The task is to find the pressure that brings the density of Ni2Cu3Pd4Sn3 (P3m1) to 10.445 g/cm³. A deviation of up to 0.020 g/cm³ is accepted. We use r2SCAN in VASP 6.6.1. The calculations can be done at 0, 2, 4 and 6 GPa only.

First, a run at 0 GPa. It gives 10.208 g/cm³. The value so far is too low. It is known that pressure raises the density. The next run therefore used 2 GPa and gave 10.336 g/cm³.

A straight line through the last two runs reaches the target at about 3.7 GPa. The nearest available setting is 4 GPa. It gives 10.458 g/cm³. This meets the target of 10.445 g/cm³ within the tolerance. The search ends after three runs.

Each run is listed in the table below, in sequence.

| pressure (GPa) | density (g/cm³) |
|---|---|
| 0 | 10.208 |
| 2 | 10.336 |
| 4 | 10.458 |